### Choosing the thickness of a film with (010) faces at which Ta3CN2 (Cm) attains a required surface energy

This section looks for the thickness of a film with (010) faces at which the surface energy of Ta3CN2 (Cm) comes to 3.285 J/m² (to within 0.010 J/m²). The calculations use r2SCAN in the unnamed plane-wave code. Runs are possible at 4.4, 5.9, 7.4 and 8.9 Å and at no other settings.

The first run, at 7.4 Å, gives 3.123 J/m².

The result falls short of the target, but it does not tell us which way to go. A second run at 5.9 Å gives 3.132 J/m².

Moving in the same direction, since the last step did not go far enough, we try 4.4 Å and obtain 3.281 J/m².

The result falls within the tolerance, so no further runs are needed. In all, three runs were made.